The task was to set the biaxial strain in the (001) plane so that GaAlN2 (P4/mmm) had a strain normal to the plane of -2.1 %, within 0.2 %. Calculations with SevenNet-0 in SevenNet answered it. Runs were possible only at -1.6, -0.8, +0.8 and +1.6 %.

The first run was at -0.8 %. It gave 1.2 %. The current value was too high. The next step followed from the fact that a crystal that is stretched in a plane usually gets thinner across it. We chose +0.8 %. It gave -1.1 %.

From the last two runs, a straight line gave about +1.50 %. We took +1.6 %, the closest available. It gave -2.0 %. That met the tolerance. The search was over after three runs.

Here is the full record of runs, from first to last.

```
strain (%)  normal strain (%)
-0.8                      1.2
0.8                      -1.1
1.6                      -2.0
```